The question is at which strain along [1-100] under uniaxial stress the volume per atom of BiSbTe3 (R-3m) reaches 32.431 Å³, within 0.030 Å³. Calculations with PBE+D3(BJ) in VASP provide the answer. Only the settings -1.5, 0, +1.5 and +3 % can be examined, as the runs are restricted to these values.

The value obtained at 0 %, the starting point, is 32.519 Å³. Because stretching a crystal usually gives it more volume, a result that is too high points to the side of the range where −1.5 % lies, and the run at that setting gave 32.354 Å³. Although the target of 32.431 Å³ lies between the values obtained at the neighbouring settings −1.5 % and 0 %, neither value is within the tolerance, so the search found no setting. The nearest result, 32.354 Å³, belongs to −1.5 %, and interpolating along a straight line gives about −0.8 % as the point where the target would be reached.